At which biaxial strain in the (0001) plane does the minimum direct gap of ScGa2InO6 (P-3m1) come to 3.85 eV, within 0.01 eV? The question was answered with HSE06 calculations carried out in VASP 6.6.1. The crystal structures used here had been relaxed beforehand with PBEsol. Runs are available at -2, -1, 0, +1 and +2 % and at no other settings, which means the setting in question can only be one of these.

At -1 %, the first value obtained is 4.04 eV. This is too high, and since one run alone does not show which way to go, a second run is made at +1 %, giving 3.91 eV. A linear estimate from the last two results places the target near +1.9 %. The closest setting available is +2 %, where the value is 3.85 eV. This lies within the tolerance, so the search ends here after three runs.